### Matching a wanted transverse speed of sound within crystals that contain magnesium

We have 16 crystals that contain magnesium and want one whose transverse speed of sound is 1.9 km/s, give or take 0.2 km/s. The transverse speed of sound is calculated with PET-MAD-S 1.6 in UPET 0.3.1, one candidate at a time. The table below collects the volume per atom of each candidate, taken from earlier calculations.

```
candidate     structure  volume per atom (Å³)
MgZn4Te5          I-4m2                 29.48
NaMgBi           P4/nmm                 28.90
Mg4Sb2O9          P-3c1                 10.80
Mg4Si3GeN8           P1                 10.90
Mg2Cd4Te5Se        Pmm2                 33.59
Mg6TeSeS4          P3m1                 24.90
MgZnSe2            R-3m                 19.74
Ba2MgWS6          Fm-3m                 23.14
MgGeN2             P3m1                 11.96
MgZnSe2          Pmc2_1                 24.53
Mg3CdTe4          P-43m                 34.06
MgSiO3              R-3                  8.76
Mg2TaN3            C2/m                 10.40
Mg3Se2S            Imm2                 25.10
Mg2PBr             P3m1                 22.87
Mg2GeSnAs2P2         C2                 24.92
```

Previous calculations on crystals that contain magnesium show a pattern: where the volume per atom is larger, the transverse speed of sound is mostly lower. This steers our choice. The first candidate is MgZnSe2 (R-3m), and it gives 2.5 km/s. The result is above the target, so the next pick has a larger volume per atom. That is Ba2MgWS6, with 23.14 Å³, and it gives 2.6 km/s. Contrary to the rule of thumb, Ba2MgWS6 took us further from the target. Clearly the volume per atom doesn't decide everything, and the search goes on. To bring the value down to the target, we chose a crystal with a larger volume per atom, namely MgZn4Te5 at 29.48 Å³. The result is 2.0 km/s. This crystal meets the target of 1.9 km/s, which completes the search.